## Solution: tuning the longitudinal speed of sound of GaP (zinc blende) through the share of P replaced by As

I want the share of P replaced by As at which GaP (zinc blende) has a longitudinal speed of sound of 5.8 km/s, to within 0.1 km/s. To find it, I run PET-OMAD-S calculations in UPET 0.3.1. The settings available to me are 0, 25, 50, 75 and 100 %, and nothing in between.

The first run, at 100 %, gives 4.6 km/s.
I began with the setting at the end of the range. The value there is too low, so the remaining candidates all lie on one side, and I continue with 75 %, which gives 4.8 km/s.
The last step went the right way but not far enough, so I go on to 50 %. It gives 5.1 km/s.
The result improved but is not there yet, so I continue in the same direction to 0 %, finding 5.8 km/s.
The result lies within the tolerance, and I end the search.